# Search over biaxial strain in the (001) plane for a target volume per atom in Ta6O13 (C2/m)

At which biaxial strain in the (001) plane does the volume per atom of Ta6O13 (C2/m) come to 14.084 Å³, within 0.030 Å³? We answer this with calculations using PBE in VASP. We restrict the calculations to the settings 0, +0.8, +1.6 and +2.4 %, since the setup admits no others.

The first run, at +2.4 %, gives 14.251 Å³. So far the value is too high. We know that stretching a crystal usually gives it more volume. The next run therefore uses +0.8 % and returns 13.916 Å³. Drawing a straight line through the last two results, we expect the target at about +1.60 %. The run at +1.6 %, the nearest setting, yields 14.084 Å³. The result meets the target of 14.084 Å³ within the tolerance, so the search stops here.

Below we list the runs described so far, one row per run, in order of execution.

| strain (%) | volume per atom (Å³) |
|---|---|
| 2.4 | 14.251 |
| 0.8 | 13.916 |
| 1.6 | 14.084 |